We want to find the thickness of a film with (001) faces at which the mean nearest-neighbour distance of CO2 (P4_12_12) reaches 1.31 Å, within 0.01 Å. We answer this with calculations using WC in SIESTA. The runs are limited to 4.2, 7.1, 9.9 and 12.7 Å.

At 12.7 Å, the first run gives 1.36 Å. The search started at one end of the range, and the result was too high. That leaves only the settings on one side. I chose 7.1 Å for the next run. The result was 1.33 Å. The last step went the right way, but not far enough. So we go further, to 4.2 Å. This gives 1.31 Å. This is within the tolerance of the target, so the search ends.